### A crystal with a target ionisation energy from a set of films with (11-20) faces that contain arsenic

Target: an ionisation energy of 4.7 eV, within 0.1 eV, among 11 films with (11-20) faces that contain arsenic. Each candidate is calculated in turn with PBE in Quantum ESPRESSO.

The table lists the band gap of the candidates, taken from earlier calculations.

| candidate | crystal structure | film | band gap (eV) |
|---|---|---|---|
| Ga3In2As5(11-20) | R3m | 6.3 Å | 0.46 |
| Ga3Sb2As(11-20) | P3m1 | 6.4 Å | 0.23 |
| AlIn2As3(11-20) | P3m1 | 8.5 Å | 1.08 |
| HgGeAsN(11-20) | P3m1 | 3.9 Å | 1.59 |
| Al2In3As4P(11-20) | R3m | 6.3 Å | 0.53 |
| Ga2AsP(11-20) | P3m1 | 7.9 Å | 1.56 |
| Ga5As4P(11-20) | R3m | 8.1 Å | 1.11 |
| Al2AsP(11-20) | P3m1 | 6.0 Å | 1.10 |
| Ga2In3As3P2(11-20) | R3m | 8.4 Å | 1.10 |
| Ga5Sb3As2(11-20) | R3m | 6.4 Å | 0.25 |
| Ga2AsN(11-20) | P3m1 | 5.4 Å | 0.50 |

In films with (11-20) faces that contain arsenic, earlier results link a larger band gap mostly to a higher ionisation energy. This trend guides which candidate comes next.

The ionisation energy of Al2In3As4P(11-20), the first candidate, comes out as 5.2 eV. This is too high, so a crystal with a smaller band gap is next: Ga3Sb2As(11-20), at 0.23 eV. It gives 4.7 eV. The result is within tolerance, and the search ends with this crystal after two runs.